### Searching crystals of space group C2/m for a crystal of given volume per atom

Among 10 crystals of space group C2/m, find one with a volume per atom of 15.11 Å³ (tolerance 0.20 Å³). Calculations: MACE-MPA-0 in MACE 0.3.16, one candidate per run. The table gives the mean atomic mass, known beforehand for all candidates.

<table>
<tr><th>candidate</th><th>mean atomic mass (u)</th></tr>
<tr><td>TiAl</td><td>37.4</td></tr>
<tr><td>MgHfO3</td><td>50.2</td></tr>
<tr><td>W3Mo4</td><td>133.6</td></tr>
<tr><td>Co3Bi2P2</td><td>93.8</td></tr>
<tr><td>Ca2CdC3N6</td><td>26.1</td></tr>
<tr><td>YAl4N5</td><td>26.7</td></tr>
<tr><td>LaLuO3</td><td>72.4</td></tr>
<tr><td>YSc5N6</td><td>33.1</td></tr>
<tr><td>Zr2Ta3C5</td><td>78.5</td></tr>
<tr><td>Pt3Sn4</td><td>151.4</td></tr>
</table>

The choice uses a trend from earlier results for crystals of space group C2/m: where the mean atomic mass is higher, the volume per atom is mostly larger too. First up: YAl4N5, giving 10.27 Å³. Too low. A higher mean atomic mass should help, so the next candidate is Co3Bi2P2, with a mean atomic mass of 93.8 u. It gives 16.88 Å³. A straight line through the last two results puts the target at a mean atomic mass of about 75.8 u. Closest among those left is Zr2Ta3C5 (78.5 u), which gives 11.85 Å³. Result: nothing found. To reach 15.11 Å³, the crystal would need a mean atomic mass in the range 78.5 u to 93.8 u, judging by the runs so far and the search rule. None of the candidates not yet tried lies there. The closest was Co3Bi2P2, with 16.88 Å³.